# Which of the films that contain indium has the wanted ionisation energy?

Among 15 films that contain indium, one with an ionisation energy of 5.82 eV, within 0.06 eV, is wanted. The calculations are done with LDA in CP2K 2026.2, candidate by candidate. Note the two steps: the structures were relaxed with PBE, and the properties were calculated afterwards with a different method.

We start from the band gap of each candidate, which earlier calculations have already provided:

| candidate | crystal structure | film | band gap (eV) |
|---|---|---|---|
| In5As4N(11-20) | R3m | 4.2 Å | 1.36 |
| ScInO3(0001) | R-3 | 4.8 Å | 2.04 |
| AlIn2Cu3O6(010) | C2/m | 14.4 Å | 0.22 |
| Al3Ga2InSb6(100) | C2 | 20.0 Å | 0.54 |
| Al2Ga2InSb5(11-20) | R3m | 4.5 Å | 1.14 |
| Al2GaIn2As5(11-20) | R3m | 4.2 Å | 1.67 |
| AlGaIn2N4(11-20) | P3m1 | 8.4 Å | 0.74 |
| In2Te2S(010) | Cm | 4.3 Å | 1.47 |
| AlGaInN3(11-20) | P3m1 | 9.9 Å | 0.91 |
| ScZnInO4(11-20) | R3m | 6.9 Å | 1.62 |
| Ga2In3As5(100) | I-4m2 | 4.3 Å | 1.03 |
| Sc4InN5(001) | I4/m | 6.8 Å | 1.13 |
| GaInSbAs(100) | Pmm2 | 10.9 Å | 0.34 |
| LaInCu2O4(010) | C2/m | 5.5 Å | 0.91 |
| AlInBi2(11-20) | R-3m | 4.3 Å | 0.18 |

We can narrow the search with a trend seen in earlier results for films that contain indium: those with a larger band gap mostly also have a higher ionisation energy.

We begin with Al3Ga2InSb6(100). Its ionisation energy comes out as 4.82 eV.

The value falls short of the target, so we go to a larger band gap. For ScZnInO4(11-20) (band gap 1.62 eV), the result is 5.85 eV.

That is close enough to 5.82 eV, and the search among the crystals is complete.